**TaSnSe4 (P2/m): mean nearest-neighbour distance against strain along [001] under uniaxial stress**

Search over strain along [001] under uniaxial stress for TaSnSe4 (P2/m). Goal: mean nearest-neighbour distance = 2.6256 Å within 0.0007 Å. Runs: PBE+D3(BJ), VASP. Runs are available only at 0, +1.5, +3 and +4.5 %.

First run at 0 % gives 2.6205 Å.

Because stretching a crystal usually moves its atoms apart, a value that is too low calls for a step toward +1.5 %. Run at +1.5 %: 2.6243 Å.

Continue further, to +4.5 %: 2.6317 Å.

Since the target falls between +1.5 % and +4.5 %, the next run is at +3 %. It gives 2.6279 Å.

The two neighbouring settings +1.5 % and +3 % bracket the target of 2.6256 Å, yet both results are outside the tolerance, so the search stops here. Nearest result: 2.6243 Å, for +1.5 %. Linear estimate of where the target would be reached: +2.0 %.